I wanted to find which of 11 crystals that contain silicon has a density of 10.342 g/cm³, within 0.200 g/cm³, calculating the density for one candidate at a time with PET-OMAD-S in UPET. For every candidate, the mean atomic mass was known beforehand. It is listed below.

\begin{tabular}{lr}
\hline
candidate & mean atomic mass (u) \\
\hline
HfNi2Si2 (I4/mmm) & 70.41 \\
ZrSiGeC (P3m1) & 50.99 \\
ZrSiO (P4/nmm) & 45.10 \\
Ba2Hf2SiCl5 (Immm) & 83.70 \\
Ti2Ta3Si2C3 (R3m) & 73.08 \\
NiIr3Si8 (Pm-3m) & 71.67 \\
TaNbW2Si8 (Cmmm) & 72.18 \\
Si5Ge7 (P3m1) & 54.07 \\
HfSiO4 (R-3m) & 45.10 \\
TiPtSi (Pnma) & 90.34 \\
Si3Ge3N8 (P31c) & 29.59 \\
\hline
\end{tabular}

To choose among the candidates, I rely on earlier results for crystals that contain silicon, which show that those with a higher mean atomic mass mostly have a higher density.

My first calculation was for Si3Ge3N8. It gave 4.313 g/cm³. The result is below the target. Next came Ba2Hf2SiCl5, with a higher mean atomic mass of 83.70 u, which gave 5.497 g/cm³. To bring the value up, I picked TiPtSi, with a higher mean atomic mass (90.34 u), and got 10.320 g/cm³. With this result inside the tolerance, I have found the crystal, after three runs.